To find the biaxial strain in the (0001) plane at which ZnHgSn2O6 (R3) attains a band gap of 0.33 eV, within 0.01 eV, we performed a series of PBE calculations with Quantum ESPRESSO 7.5. Since runs are possible only at -1.2, 0, +1.2 and +2.4 %, the answer is restricted to these values.

The search started from 0 %, which gives a value of 0.55 eV. The value is above the target, but a single point cannot reveal which way to move, so a further calculation at -1.2 % was performed. It gives 0.62 eV. The previous step took the value further from the target, and the next calculation was therefore made at +1.2 %, on the other side. It yields 0.45 eV. A straight line through the last two results reaches the target at about +2.9 %. The nearest available setting is +2.4 %, which gives 0.33 eV. This is close enough to the target of 0.33 eV to fall within the tolerance, which ended the search.

The runs described above are summarized in the following table in the sequence in which they were made.

| strain (%) | band gap (eV) |
|---|---|
| 0 | 0.55 |
| -1.2 | 0.62 |
| 1.2 | 0.45 |
| 2.4 | 0.33 |